The aim is to find the biaxial strain in the (0001) plane at which ZnCdTe2 (P3m1) has a volume per atom of 30.930 Å³ within 0.080 Å³, using bond-order calculations in LAMMPS 22 Jul 2025. Runs are available only at -1, 0, +1 and +2 %.

A first calculation at 0 % yields 30.706 Å³.

The current value is too low, and stretching a crystal usually gives it more volume. This points to +2 % as the next setting. It gives 31.509 Å³.

A straight line through the last two runs reaches the target at about +0.6 %. The nearest available setting, +1 %, gives 31.102 Å³.

No setting meets the target. The neighbours 0 % and +1 % bracket 30.930 Å³ without either falling within the tolerance. +1 % comes closest, at 31.102 Å³, and linear interpolation places the target near +0.6 %.